# Matching a desired shear modulus across crystals that contain silicon

The aim is to identify one of 15 crystals that contain silicon with a shear modulus of 81 GPa, accurate to 4 GPa, and PET-OMAD-S calculations in UPET 0.3.1 are carried out candidate by candidate. As a starting point, the formation energy of every candidate is available from earlier calculations, and these values are given in the following table.

```
candidate     structure  formation energy (eV/atom)
Si2GeSn3N8           C2                       -0.29
WMoSi4           P4/mmm                       -0.52
Si4Ge3Sn          Pm-3m                        0.28
Zr3Hf3SiC2N3         Cm                       -1.28
SiPb2              Imm2                        0.40
BeAg2SiS4            C2                       -0.48
ZrTiSiGe           Pmmm                       -0.58
HfMoSi             Fmmm                       -0.56
IrRuMo2Si8         Cmmm                       -0.30
Ta2W2Si3Ge         Pmm2                       -0.19
Si5Sn2Pb           Cmm2                        0.21
Sc2NbVSi4            Pm                       -0.73
Ta3WSi4C8         I-4m2                        0.21
Si3Ge2Sn3C4          Cm                        0.43
Hf2SiGe            Pmmm                       -0.53
```

For crystals that contain silicon, earlier results show that the formation energy and the shear modulus mostly move in opposite directions, with a higher formation energy usually coinciding with a lower shear modulus, and the search made use of this.

Si3Ge2Sn3C4 is taken as the first candidate and yields 37 GPa. The value lies below the target, which points to a candidate whose formation energy is lower. For Ta2W2Si3Ge, with -0.19 eV/atom, the result is 64 GPa. A straight line through the last two points indicates a formation energy of about -0.58 eV/atom, and ZrTiSiGe, whose formation energy of -0.58 eV/atom is the nearest among the rest, returns 36 GPa. With ZrTiSiGe the search moves away from the target, which indicates that the formation energy alone does not decide the outcome. As the result falls short of the target, the search turns to a crystal with a lower formation energy, namely Zr3Hf3SiC2N3 (-1.28 eV/atom), and obtains 118 GPa. Too high a result leads next to Sc2NbVSi4, whose formation energy of -0.73 eV/atom is higher, and the calculation gives 83 GPa. This value matches the target of 81 GPa within the tolerance, so this crystal is the one sought.